Target for this series: a density of 7.410 g/cm³ for Co4SiGe7 (C2), within 0.005 g/cm³, by adjusting the strain along [100] under uniaxial stress. Calculations are done with PBE in VASP. No settings other than -1.5, -0.75, 0, +0.75 and +1.5 % could be computed in this series.

The initial run at 0 % returned 7.440 g/cm³.

The present result is too high, and because stretching a crystal usually lowers its density, the appropriate side of the range is clear. The next run, at +0.75 %, returned 7.412 g/cm³. The target is thus met within the tolerance, and the search concludes.